# A target band gap among crystals of space group I4_1/amd

PBEsol calculations in ABINIT 10.8.3 are run on 11 crystals of space group I4_1/amd, one at a time, until one shows a band gap of 2.6 eV within 0.2 eV. From earlier calculations, the candidates have the following mean nearest-neighbour distances:

| candidate | mean nearest-neighbour distance (Å) |
|---|---|
| NbBiO4 | 1.932 |
| SrCu2O2 | 1.946 |
| HfSiO4 | 1.707 |
| YVO4 | 1.803 |
| BiVO4 | 1.825 |
| LiAu | 2.746 |
| ScPO4 | 1.643 |
| SiO2 | 1.760 |
| LiTiO2 | 2.011 |
| LuVO4 | 1.793 |
| LuTaO4 | 1.901 |

In earlier results on crystals of space group I4_1/amd, the band gap was mostly smaller for those with a larger mean nearest-neighbour distance. This trend guides the choice.

The first calculation, for SiO2, gives a band gap of 6.1 eV.

To bring the value down, the next choice has a larger mean nearest-neighbour distance: LiTiO2, with 2.011 Å, giving 0.0 eV.

A straight line through the last two results puts the target at a mean nearest-neighbour distance of about 1.904 Å. Of the remaining candidates, LuTaO4 comes nearest (1.901 Å) and gives 4.3 eV.

A straight line through the two latest results reaches the target at a mean nearest-neighbour distance near 1.944 Å. SrCu2O2 has the closest mean nearest-neighbour distance of the remaining crystals, 1.946 Å, and yields 1.7 eV.

The value is too low. Moving to a smaller mean nearest-neighbour distance, we take NbBiO4, whose mean nearest-neighbour distance is 1.932 Å, and obtain 2.7 eV.

The result meets the target, so this crystal ends the search.